# Search among crystals of space group I4/mmm for a crystal with a set elastic constant C13

Among 10 crystals of space group I4/mmm, a crystal with an elastic constant C13 of 64.7 GPa, within 6.0 GPa, is sought. Candidates are calculated one after the other with PBEsol in the unnamed code. The formation energy of each candidate, as known from earlier calculations, is listed in the following table.

| candidate | formation energy (eV/atom) |
|---|---|
| Al4Pt | -0.379 |
| Pb3Te2S | -0.388 |
| Ta8Au | -0.057 |
| Ti3MoC4 | -0.759 |
| Ta2CuRh | -0.159 |
| V7Ni | -0.070 |
| K2Na3Cl5 | -1.882 |
| RbO2 | -0.831 |
| LaScPb | -0.521 |
| TiMo2 | -0.166 |

Earlier results for crystals of space group I4/mmm show that those with a higher formation energy mostly have a higher elastic constant C13. This trend is used to guide the choice of candidates.

A first calculation was made for K2Na3Cl5, giving 8.2 GPa. The value is too low. The search moves to a higher formation energy. For RbO2, with -0.831 eV/atom, the result is 4.9 GPa. Contrary to the rule of thumb, RbO2 gave a value further from the target, which shows that the formation energy does not decide the matter alone. The search was then continued. Since the result was too low, Al4Pt was chosen next for its higher formation energy of -0.379 eV/atom. A value of 66.9 GPa was obtained. The result matches the target, 64.7 GPa, and this crystal is accepted. The search is completed after three runs.